## Target minimum direct gap of RbCaInP2 (P-4m2) and the biaxial strain in the (001) plane that yields it

Calculations with HSE06@PBE in GPAW determine at which biaxial strain in the (001) plane the minimum direct gap of RbCaInP2 (P-4m2) comes to 1.46 eV within 0.02 eV. The crystal structures come from a prior relaxation with PBEsol. The available settings are limited to -2.4, -1.2, 0, +1.2 and +2.4 %.

We start at 0 % and obtain 1.65 eV.

The value exceeds the target. To find the direction, we run a second calculation at +2.4 %, which gives 1.46 eV. This satisfies the tolerance, and the search concludes.